This search looks for the share of Ca replaced by Sr that brings the transverse speed of sound of Ca3AsBr3 (Pm-3m) to 2.624 km/s within 0.020 km/s. All runs use PBEsol in Quantum ESPRESSO 7.5. At present, the calculations can be carried out at 0, 33.3, 66.7 and 100 % only.

The first run, at 33.3 %, gives 2.456 km/s. The result lies below the target. To find out which way to move, a second run is made at 100 %, giving 2.229 km/s. That step went the wrong way, so the next run is at 0 %, on the other side. It gives 2.612 km/s. Being within the tolerance, this result concludes the search.